The aim was a minimum direct gap of 1.03 eV for Pb3Te2S (I4/mmm), within 0.02 eV, by varying the biaxial strain in the (001) plane. Calculations used GLLB-SC in GPAW. The crystal structures had been relaxed beforehand with r2SCAN. Only -1.6, -0.8, 0, +0.8 and +1.6 % are available as settings for the runs.

The run at −0.8 % gives 0.81 eV.

The value falls short of the target. A second run at 0 % gives 0.92 eV.

From a straight line through the last two results, the target lies at about +0.80 %. At +0.8 %, the closest setting, the value is 1.02 eV.

The result is close enough to 1.03 eV, so no further runs were needed.